# Picking out one of the crystals that contain hydrogen by its effective electron mass

Which of these 14 crystals that contain hydrogen has an effective electron mass of 0.55 mₑ, within 0.02 mₑ? We find out by calculating effective electron mass for one candidate after another with SCAN in VASP 6.6.1. All structures had already been relaxed with r2SCAN before these calculations.

The table below collects the minimum direct gap of the candidates, as found in earlier calculations.

```
candidate  structure  minimum direct gap (eV)
NaAuH2S2          Pm                     1.34
Mg2SiH2O5       Imm2                     5.25
HgSnH2O4      Pmc2_1                     0.54
NaHSO4        P2_1/c                     6.44
ScGe3H3O6        R3m                     2.56
NaCuH2S2          Pm                     1.91
SnP2H5CI3       Amm2                     1.52
NaHSeO4       P2_1/c                     4.25
YH2Cl         P6/mmm                     1.62
SnH5CI3N2       Amm2                     0.94
KBe2BH2O3        R32                     5.56
HgGeH2O4      Pmc2_1                     0.72
NaAgH2S2          Pm                     2.02
NaTeHO4       P2_1/c                     2.90
```

Here's a helpful pattern: among crystals that contain hydrogen, the minimum direct gap and the effective electron mass tend to rise together. A larger minimum direct gap mostly means a larger effective electron mass.

First up is NaCuH2S2: 0.35 mₑ.

Too low. Next is NaHSeO4, whose minimum direct gap is larger at 4.25 eV, and it gives 0.63 mₑ.

A straight line through the last two results puts the target at a minimum direct gap of about 3.58 eV. The closest remaining candidate is NaTeHO4, at 2.90 eV, and it gives 0.55 mₑ.

So the search stops here: this crystal is the one, found after three runs.